Adjustment of the thickness of a film with (001) faces for a chosen density of states near the Fermi level of TiSi (Pnma)

To find the thickness of a film with (001) faces that gives TiSi (Pnma) a density of states near the Fermi level of 1.020 states/eV per atom within 0.020 states/eV per atom, I ran a series of PBE calculations with CP2K 2026.2. The crystal structures were relaxed beforehand with a different method, PBEsol. I could run the calculations only at the following settings: 5, 7.4, 9.9 and 12.4 Å.

The starting point was 5 Å, where the value came out as 1.213 states/eV per atom.

At the extreme setting used first, the result came out too high. This left settings on one side only, and the following run, at 9.9 Å, gave 0.833 states/eV per atom.

Because the target lies between the results for 5 Å and 9.9 Å, the next setting was 7.4 Å, giving 1.024 states/eV per atom.

With this value inside the tolerance, I ended the search, having made three runs.